The goal is a minimum direct gap of 4.54 eV, with a tolerance of 0.20 eV, among 13 crystals of three elements. We work through them one by one with revPBE+D3(BJ) calculations in Quantum ESPRESSO. The structures weren't relaxed again. They had been relaxed with PBE before.

We start with the mean atomic mass, which is known for all of them.

```
candidate,mean atomic mass (u)
Ga3As2P (I-4m2),65.00
K4I2O (I4/mmm),60.88
Al2AsP (P2_13),39.96
Li2AgSb (Cmcm),60.88
MgZnO2 (Cmmm),30.42
Ca3ZnF8 (Cmmm),28.13
Ca3MgF8 (Cmmm),24.71
GaAlP2 (R3m),39.66
CsSrI3 (P1),120.25
Mg6Te5Se (P3m1),71.90
ZnCd3Se4 (Cm),89.81
AlInO3 (R-3c),37.96
SiGeO4 (P6_3),27.45
```

Earlier results for crystals of three elements show that those with a higher mean atomic mass mostly have a smaller minimum direct gap. That gives us a way to choose the next candidate.

The first candidate is Ga3As2P, which gives 0.67 eV.

Too low. We go to a lower mean atomic mass and take Ca3MgF8, whose mean atomic mass is 24.71 u. That gives 6.82 eV.

The linear estimate says a mean atomic mass of about 39.65 u. The best match left is GaAlP2, with 39.66 u, and it comes out at 1.83 eV.

A linear estimate from the last two results points to a mean atomic mass of roughly 31.54 u. So we take MgZnO2, whose mean atomic mass is 30.42 u, and get 2.21 eV.

We're under the target, so the next candidate should have a lower mean atomic mass. SiGeO4 has 27.45 u, and it comes out at 4.45 eV.

That is within the tolerance, so this crystal is the one we were looking for, found after five runs.